# Share of Cl replaced by Br required for a target band gap in Cs2SnCl6 (Fm-3m)

We want to find the share of Cl replaced by Br that brings the band gap of Cs2SnCl6 (Fm-3m) to 4.03 eV, within 0.08 eV. The band gap is calculated with HSEsol, using VASP. The structures used here come from an earlier relaxation with r2SCAN. Runs are possible at 0, 33.3, 66.7, 83.3 and 100 % and at no other setting.

The search begins at 83.3 %. The result is 2.53 eV. The value is too low, and a single run does not indicate the direction. A second run at 100 % therefore follows, and it gives 2.43 eV. The value moved away from the target, so the search continues on the other side, at 33.3 %. It gives 3.22 eV. That step was in the right direction but too short. We go further, to 0 %, which gives 3.98 eV. The value falls within the tolerance of the target, which completes the search in four runs.

The runs discussed so far are summarized below, in the sequence in which they were performed.

```
share replaced (%)  band gap (eV)
83.3                         2.53
100                          2.43
33.3                         3.22
0                            3.98
```